Which share of As replaced by N brings the lattice parameter a of GaAs (zinc blende) to 4.552 Å, give or take 0.060 Å? The answer comes from MS-B86bl calculations in VASP. The data set covers 0, 25, 50, 75 and 100 % and no intermediate settings.

The first run, at 75 %, gives 4.830 Å. This is too high, and one run does not show which way to go, so a second run follows at 100 %. It gives 4.521 Å. This is within the tolerance, so the search ends here.